For HfTi4Se10 (P-3m1), I want to know at which pressure the density equals 6.42 g/cm³ to within 0.03 g/cm³. I run VASP 6.6.1 with PBE+D3(BJ) at a series of settings to find out. I have set up calculations at 0, 1.5, 3, 4.5 and 6 GPa only. Settings between these values are not possible.

I started at 0 GPa, which gives 6.05 g/cm³. The value so far was too low. Since pressure raises the density, I moved to 3 GPa, on the side this points to, and obtained 6.43 g/cm³.

This is within the tolerance, so I stopped the search after two runs. The runs, interpolated, give about 2.92 GPa as the setting for exactly 6.42 g/cm³.